Here we ask which of 14 crystals that contain manganese comes within 0.2 ×10⁵ m/s of a Fermi velocity of 1.6 ×10⁵ m/s. Calculations with r2SCAN+rVV10 in VASP are run for one candidate after another. The structures used here come from an earlier relaxation with PBE.

For every candidate, the mean atomic mass is known in advance and listed below.

\begin{tabular}{lrr}
\hline
candidate & structure & mean atomic mass (u) \\
\hline
MnNi & P4/mmm & 57 \\
MnPt & P4/mmm & 125 \\
MnFePt2 & I-4m2 & 125 \\
MnFeNiPt & Pmmm & 91 \\
MnAl & P4/mmm & 41 \\
MnPd & P4/mmm & 81 \\
MnCrSb2 & P-3m1 & 88 \\
LiMnO2 & R3m & 23 \\
MnPdSb & half-Heusler & 94 \\
MnNi3 & Cu3Au type & 58 \\
Mn2CoGe & F-43m & 60 \\
MnPtSb & half-Heusler & 124 \\
Mn2ZnNi & P4/mmm & 58 \\
MnCrBi2 & P-3m1 & 131 \\
\hline
\end{tabular}

For crystals that contain manganese, earlier results point to a simple trend: the mean atomic mass and the Fermi velocity tend to rise together, so a higher mean atomic mass mostly means a higher Fermi velocity. That trend guides our choice.

The search opens with MnNi, whose calculated Fermi velocity is 4.5 ×10⁵ m/s. The value lies above the target, so we turn to LiMnO2, whose mean atomic mass of 23 u is lower. It comes out at 1.5 ×10⁵ m/s. With that, this crystal meets the target of 1.6 ×10⁵ m/s, and no further candidates need checking.